# Adjusting the density of states near the Fermi level of WMoSi2Ge2 (Cmmm) by varying the thickness of a film with (010) faces

A search was made for the thickness of a film with (010) faces at which the density of states near the Fermi level of WMoSi2Ge2 (Cmmm) equals 0.341 states/eV per atom to within 0.030 states/eV per atom, using PBE as implemented in GPAW 26.7.0. Only the settings 4, 8.1, 12.1 and 16.2 Å can be examined, as the runs are restricted to these values.

Starting at 12.1 Å, the calculation gives 0.435 states/eV per atom.

To learn how the value responds, a second run at 16.2 Å follows the first, too high, result. It gives 0.357 states/eV per atom.

This lies within the tolerance, and the search ended there.